Finding the share of Fe replaced by Ru that gives Fe6PdPt (P4/mmm) its target distance to the site's neighbours

For Fe6PdPt (P4/mmm), we are looking for the share of Fe replaced by Ru that gives a distance to the site's neighbours of 2.6439 Å within 0.0010 Å. Each run is a MACE-MPA-0 calculation in MACE 0.3.16. We can carry out the calculations at 0, 4.17, 8.33 and 16.67 %, and at no other settings.

We started at 16.67 % and got 2.6709 Å. A value that is too high from the very end of the range narrows things down to one side. Our next run therefore used 8.33 %, and it returned 2.6635 Å.

The last step helped but did not reach the target, so we continued to 0 %. The result is 2.6436 Å. That is within the tolerance, so the search ends here after three runs.